# Finding the thickness of a film with (001) faces that gives TiO2 (rutile) the right ionisation energy

The aim here is to find the thickness of a film with (001) faces at which the ionisation energy of TiO2 (rutile) reaches 6.43 eV, within 0.04 eV. Calculations with r2SCAN in the unnamed code provide the answer. Runs are available at 5.8, 8.8, 11.7 and 14.6 Å and at no other settings.

To begin with, a run at 14.6 Å gives 6.27 eV. Since the opening run was already at an extreme setting and fell short, the search could only move in one direction from there. It turned next to 11.7 Å, which yields 6.41 eV. This is within the tolerance of the target value, so no further runs are needed.